The target here is a density of 7.31 g/cm³ for TiNbN2 (P4/mmm), accepted within 0.02 g/cm³. Runs at different values of the biaxial strain in the (001) plane are calculated with LDA in SIESTA until one meets it. No run can be made at settings other than -1.6, -0.8, 0, +0.8 and +1.6 %.

The search starts at 0 %, where the result is 7.11 g/cm³. The next setting follows from the fact that stretching a crystal usually lowers its density. Since the value so far is too low, the run is made at −1.6 %, and the result is 7.30 g/cm³. With this result inside the tolerance, the workflow stops, having used two runs in total.